The aim here is to find the biaxial strain in the (100) plane at which the density of Zn2Al3 (C2/m) equals 4.620 g/cm³ to within 0.010 g/cm³. The calculations use PBEsol as implemented in SIESTA. Calculations are available only at -1, 0, +1 and +2 %.

At 0 %, the starting point, the value is 4.600 g/cm³. It is known that stretching a crystal usually lowers its density. Given a result that is too low, the search continued with −1 %, which gave 4.650 g/cm³. Between −1 % and 0 % no further setting is available, and neither of their results lies within the tolerance of the target value. The target, 4.620 g/cm³, would be reached at about −0.4 % on a straight line between them. The closest result is that of 0 %, 4.600 g/cm³.